# The density of states near the Fermi level of crystals that contain tungsten and a search for a chosen value

In this part I wanted to find out which of 12 crystals that contain tungsten has a density of states near the Fermi level of 0.9 states/eV per atom, within 0.1 states/eV per atom. I calculated the density of states near the Fermi level for one candidate at a time with rev-vdW-DF2 in VASP. The crystal structures used here had already been relaxed with PBEsol.

For every candidate the mean atomic mass was known beforehand, as shown in the table.

```
candidate           mean atomic mass (u)
ZrW2 (cubic Laves)                152.97
Cs2TlWF6 (Fm-3m)                   76.80
TiAl6W (C2/m)                      49.20
TiRh2W (P4/mmm)                   109.38
Ti4WC5 (R-3m)                      43.54
TiWPC (R3m)                        68.67
Al4Ni2W3 (C222)                    86.31
WB2 (R-3m)                         68.49
WB4 (Immm)                         45.42
Ti2TaNbW4 (P2/m)                  138.12
Al6WMo (C2/m)                      55.21
TaAl6W (C2/m)                      65.84
```

Among crystals that contain tungsten, a higher mean atomic mass mostly goes with a higher density of states near the Fermi level, according to earlier results. This helped me decide which candidate to try.

For TiWPC, the first candidate, I got a density of states near the Fermi level of 0.5 states/eV per atom.

To bring the result up, I went to Al4Ni2W3, which has a higher mean atomic mass (86.31 u). Its result was 0.7 states/eV per atom.

I drew a straight line through my last two results, which reaches the target at a mean atomic mass of roughly 103.95 u. I therefore chose TiRh2W, whose mean atomic mass is 109.38 u, and got 0.9 states/eV per atom.

I took this crystal as the answer, having made three runs.